For Ti3Co3SiGe2 (P-62m), the aim is to find the biaxial strain in the (0001) plane at which the strain normal to the plane becomes -1.36 %, within 0.10 %. This was done with PBE, using VASP 6.6.1. Keep in mind that we can run it at -1, -0.5, +0.5 and +1 %, and at no other setting.

At -0.5 %, the first calculation gave 0.58 %. The value so far is too high. Since a crystal that is stretched in a plane usually gets thinner across it, the next setting belongs on the side that corrects this, so I tried +0.5 %, which gives -0.63 %. A straight line through the last two runs reaches the target at about +1.10 %. The nearest setting available is +1 %, which gave -1.29 %. This result is close enough to -1.36 %, so no further runs are needed. The search took three runs in total.